## Locating the strain along [110] under uniaxial stress at which ZrHfTi2O8 (P422) attains a prescribed volume per atom

The question here is at which strain along [110] under uniaxial stress the volume per atom of ZrHfTi2O8 (P422) reaches 10.32 Å³, within 0.01 Å³, and calculations with r2SCAN in VASP are used to answer it. At our disposal are runs at the settings -4.5, -3, -1.5 and 0 % and at no others, and it is within this set that the answer has to be found.

The first run, at 0 %, gives 10.44 Å³. It is known that stretching a crystal usually gives it more volume. With the current value too high, this fixes the side on which the search must continue, and the run with -1.5 % returned 10.40 Å³. A straight line through the last two runs reaches the target at about -4.5 %. The nearest available setting is -4.5 %, which gives 10.31 Å³. That is close enough to 10.32 Å³, so no further run is needed.

For reference, the table below lists every run discussed so far, arranged in the sequence in which each was made.

```
strain (%)  volume per atom (Å³)
0                          10.44
-1.5                       10.40
-4.5                       10.31
```